For Al5BN6 (P3m1), we seek the pressure at which the lattice parameter c comes to 14.6185 Å within 0.0100 Å, using MACE-MPA-0 calculations in MACE. Calculations are available only at 0, 2.5, 5, 7.5 and 10 GPa, so the answer must be chosen from these settings.

The first run, at 10 GPa, gives 14.4565 Å.
Because pressure usually shortens the lattice parameters, a value that is too low calls for a move to 7.5 GPa. That setting gives 14.5180 Å.
A straight line through the last two runs reaches the target near 3.4 GPa. The nearest available setting, 2.5 GPa, gives 14.6539 Å.
The next run is placed at 5 GPa, between 2.5 GPa and 7.5 GPa, whose results lie on either side of the target. It gives 14.5842 Å.
No available setting meets the target. The results for 2.5 GPa and 5 GPa, which are neighbouring settings, bracket 14.6185 Å, but neither lies within the tolerance. The closer is 5 GPa, with 14.5842 Å, and a straight line between the two results reaches 14.6185 Å at about 3.8 GPa.